Goal: among 10 crystals with the zinc-blende structure, one with a density of 3.4 g/cm³, within 0.2 g/cm³. The density is calculated per candidate with PBEsol in CP2K. Below, the candidates are listed with their known mean atomic mass.

| candidate | mean atomic mass (u) |
|---|---|
| ZnS | 49 |
| HfC | 95 |
| ScN | 29 |
| TiC | 30 |
| ZrC | 52 |
| BSb | 66 |
| TaGe | 127 |
| BP | 21 |
| PbTe | 167 |
| RuSi | 65 |

Earlier results for crystals with the zinc-blende structure suggest a rule. Those with a higher mean atomic mass mostly show a higher density, and this steers the choice.

The first candidate is PbTe. Its density comes out as 5.7 g/cm³.

This is too high, so the next candidate has a lower mean atomic mass: HfC, with 95 u. It gives 10.2 g/cm³.

The result for HfC moved away from the target, against the rule of thumb. The mean atomic mass is therefore not all that counts, and the search goes on. We need a lower value and therefore a lower mean atomic mass. The next candidate, BP (21 u), yields 3.0 g/cm³.

A straight line through the last two results puts the target at a mean atomic mass of about 25 u. Of those left, ScN comes nearest (29 u), and it gives 3.4 g/cm³.

With this result the target of 3.4 g/cm³ is met, and the search among the crystals is complete.